### Screening films with (11-20) faces for a target ionisation energy

Calculations with PBEsol in Quantum ESPRESSO were run on one candidate at a time to find which of 12 films with (11-20) faces had an ionisation energy of 5.440 eV, within 0.060 eV.

Earlier calculations had already given band gap for every candidate. These values are listed below.

| candidate | crystal structure | film | band gap (eV) |
|---|---|---|---|
| YScIn2N4(11-20) | – | 7 Å, Y at the surface | 1.209 |
| ScAlInN3(11-20) | P3m1 | 6.2 Å | 0.334 |
| ZnGeAsP(11-20) | R3m | 3.9 Å | 1.119 |
| CdPb3S4(11-20) | R-3m | 8.2 Å | 1.454 |
| Al3GaO6(11-20) | R-3 | 7.3 Å | 3.039 |
| MgCd2AsP(11-20) | P3m1 | 4.2 Å | 0.946 |
| Cd2Si2SbP3(11-20) | – | 8 Å, Sb at the surface | 0.400 |
| GeSb2Se4(11-20) | R-3m | 7.6 Å | 0.583 |
| ZnCdSeS(11-20) | P3m1 | 8.0 Å | 1.856 |
| Al4GaSb2P3(11-20) | R3m | 8.1 Å | 0.813 |
| TaCuO3(11-20) | R-3c | 7.8 Å | 1.372 |
| Hf2AgN3(11-20) | R-3m | 8.2 Å | 0.996 |

Candidates were picked using a trend seen in earlier results for films with (11-20) faces, where those with a larger band gap mostly showed a higher ionisation energy. The search began with ScAlInN3(11-20), whose ionisation energy came out as 4.478 eV. Being too low, the value called for a crystal with a larger band gap. ZnGeAsP(11-20), at 1.119 eV, was chosen and gave 5.474 eV. With a result within the tolerance around the target of 5.440 eV, this crystal was taken as the match after two runs.